**Exercise: finding a wanted elastic constant C44 among crystals of two elements**

Problem: which of 15 crystals of two elements has an elastic constant C44 of 108.1 GPa, within 4.0 GPa? We calculate the elastic constant C44 one candidate at a time, with PBEsol in VASP. Earlier calculations give the formation energy of each candidate. The table below lists these values.

| candidate | structure | formation energy (eV/atom) |
|---|---|---|
| HfW2 | cubic Laves | -0.1605 |
| Cs2Se | P6_3/mmc | -1.0492 |
| GaPt | P2_13 | -0.6625 |
| Al3W2 | I4/mmm | 0.0851 |
| Li3Cu | Cu3Au type | 0.0625 |
| Si5Ge3 | P-43m | 0.0111 |
| PdIr3 | Cu3Au type | 0.1760 |
| ScAl | CsCl type | -0.4663 |
| ZnAg | P4/mmm | -0.0597 |
| VMo | CsCl type | -0.1301 |
| NiIr3 | P-6m2 | 0.0764 |
| PbO | rock salt | -1.0467 |
| Ti3Co | P4/mmm | -0.2135 |
| LaGe3 | Cu3Au type | -0.4998 |
| InSe | rock salt | -0.4406 |

We can use a trend found in earlier results for crystals of two elements. In these crystals, the elastic constant C44 is mostly higher where the formation energy is higher. That guides our choice.

1. The search begins with Si5Ge3, which gives 71.0 GPa.
2. This is too low. So we choose a crystal with a higher formation energy: Al3W2, with 0.0851 eV/atom. It gives 109.9 GPa.

The result agrees with the target 108.1 GPa within the tolerance. The search ends with this crystal after two runs.